## Worked example: finding the biaxial strain in the (0001) plane at which ZnS (P6_3mc) reaches a chosen minimum direct gap

The task: find the biaxial strain in the (0001) plane at which ZnS (P6_3mc) has a minimum direct gap of 2.553 eV, give or take 0.010 eV. Each trial is an r2SCAN calculation run in VASP. The available settings are limited to -1.6, -0.8, 0, +0.8 and +1.6 %.

The first run, at 0 %, gives 2.733 eV.

That is too high. From one run we cannot tell which way to go, so we try +1.6 % next. It gives 2.554 eV.

The result falls within the tolerance, so the search is finished after two runs.